**Selection of crystals that contain cadmium by minimum direct gap**

Among 14 crystals that contain cadmium, a crystal with a minimum direct gap of 1.618 eV within 0.100 eV is sought. The minimum direct gap is obtained for one candidate after another from r2SCAN calculations in VASP 6.6.1. Structural relaxation was carried out in advance with PBEsol, not with the method used for the values reported here.

Each candidate is listed below together with its known mean atomic mass.

```
candidate,mean atomic mass (u)
ZnCdGeSnO6 (R3),46.51
CdPb2SeS2 (P3m1),111.65
Cd3SeS2 (P2/m),80.05
Zn2Cd2TeSe3 (Pm),90.01
CdCu2SnS4 (I-4),60.81
CdCu2SnTe4 (I-42m),108.58
Cd3HgS4 (Cmmm),83.26
ZnCdSi2O6 (R3),33.00
CdBi2O6 (P-31m),69.60
Mg2BeCd4Se7 (R3m),75.72
Zn3CdO4 (P3m1),46.57
LiCdPO4 (Pnma),30.62
MgCdS2 (P4/mmm),50.21
Sc2CdO4 (spinel),38.05
```

The selection relies on a trend seen in earlier results for crystals that contain cadmium: those with a higher mean atomic mass mostly have a smaller minimum direct gap. A first calculation, for ZnCdSi2O6, gives 3.879 eV. Since the result exceeds the target, the next candidate should have a higher mean atomic mass. This is Mg2BeCd4Se7 (75.72 u), which gives 1.593 eV. The search is therefore complete, with this crystal as the result after two runs.